At what pressure does the change in volume per atom of GaCuO2 (R-3m) come to −4.63 %, give or take 0.30 %? This search answers the question with LDA calculations run in GPAW 26.7.0. Runs are available at 5, 10, 15 and 20 GPa and at no other settings.

A first calculation at 15 GPa returns −6.80 %. Since the result is below the target and one run gives no direction, we add a run at 20 GPa, which yields −8.61 %. Fitting a straight line through the last two runs, we expect the target near 9.0 GPa. The closest setting available is 10 GPa, and there the result is −4.79 %. This is within the tolerance, so the search is complete.